The problem is to find which of 14 crystals that contain hafnium has an elastic constant C33 of 458.04 GPa, within 20.00 GPa. The elastic constant C33 is calculated with PET-OMAD-S in UPET, for one candidate at a time. The volume per atom of each candidate is known from earlier calculations and is listed in the following table.

| candidate | volume per atom (Å³) |
|---|---|
| HfTi2Ta2Si5 (R3m) | 16.66 |
| ZrHfRu2Sb2 (R3m) | 20.36 |
| ZrHf2MoN4 (P3m1) | 11.37 |
| HfTaN (P4/nmm) | 14.15 |
| Hf2Ti2VN5 (R-3m) | 9.96 |
| BaSrHf2O6 (P4/mmm) | 14.03 |
| ZrHf2N4 (R3m) | 13.06 |
| Zr3Hf3WN7 (I4mm) | 11.33 |
| HfTaAlC (P-3m1) | 15.16 |
| HfSiO4 (I4_1/amd) | 10.72 |
| Hf2NbCN2 (I4mm) | 11.35 |
| HfMoAsC (P3m1) | 14.08 |
| HfSiO (P4/nmm) | 12.76 |
| Hf3TiC2N2 (P4mm) | 11.36 |

Among crystals that contain hafnium, a larger volume per atom has mostly gone together with a lower elastic constant C33 in earlier results. We use this tendency to choose among the candidates.

Starting with HfMoAsC, we obtain 372.84 GPa. Since the value is too low, the next candidate should have a smaller volume per atom. We choose HfSiO (12.76 Å³), which gives 438.87 GPa. This crystal is therefore the one sought, and the search ends here.